The task was to determine the share of Ge replaced by C that brings the bulk modulus of SiGe (zinc blende) to 92.02 GPa within 7.00 GPa. I used PET-OMat-S in UPET for this. The calculations can only be carried out at 0, 25, 50, 75 and 100 %, so the answer is limited to these settings.

The first run, at 100 %, gave 210.83 GPa.
With the extreme setting of the first run giving too high a result, every remaining candidate lay on a single side of it. Of these, 50 % was tried next, and the calculation returned 113.74 GPa.
That moved in the right direction but fell short, so the next run was further on, at 0 %, giving 72.38 GPa.
On a straight line through the two latest runs, the target falls at about 24 %. The run at 25 %, the closest available, gave 91.05 GPa.
With this result the target is met within the tolerance, after four runs.